Task: find the share of I replaced by Br that gives PbI2 (single layer) a maximum zone-centre vibration frequency of 140 cm⁻¹, within 1 cm⁻¹. The answer comes from LDA calculations done in the unnamed plane-wave code. Runs can only be done at 0, 12.5, 50 and 100 %.

The first run, at 0 %, gives 128 cm⁻¹. The first run used a setting at one end of the range, and its result was too low. Only settings on one side of it remain. The next run uses 12.5 % and gives 132 cm⁻¹.

By a linear estimate from the last two runs, the target lies at about 38 %. The next run uses the nearest setting, 50 %, and gives 139 cm⁻¹. This result is close enough to the target, so no further run is needed.

The runs above are gathered in one table, in the order of calculation.

```json
[
  {"share replaced (%)": 0, "max. vibration at Γ (cm⁻¹)": 128},
  {"share replaced (%)": 12.5, "max. vibration at Γ (cm⁻¹)": 132},
  {"share replaced (%)": 50, "max. vibration at Γ (cm⁻¹)": 139}
]
```